The task was to find the share of As replaced by P at which the lattice parameter a of CoNiAs2 (Pmma) reached 4.8774 Å, within 0.0050 Å. This was determined with LDA calculations in CP2K. Runs were possible only at 0, 25, 50, 75 and 100 %.

The starting point was 75 %. The result was 4.8011 Å. The result fell short of the target, and a single run did not show which way to go. A second run at 50 % gave 4.8574 Å. The last step went the right way but not far enough, so the next run was at 0 %. It gave 4.8768 Å. This satisfied the target value, 4.8774 Å, within the tolerance. The search was stopped after three runs.